## In-plane stress of ZrSi5N8 (I-4) as a function of biaxial strain in the (001) plane

Calculations with PET-OMAD-S in UPET were run to find the biaxial strain in the (001) plane that brings the in-plane stress of ZrSi5N8 (I-4) to 4.037 GPa, within 0.400 GPa. Calculations can only be run at -1.5, -0.75, +0.75 and +1.5 %.

The search begins at +0.75 %, which gives 1.986 GPa.

It is known that more stretching needs more tensile stress. As the current value is too low, the next setting is +1.5 %, and it gives 4.017 GPa.

This lies within the tolerance, and the search ends here.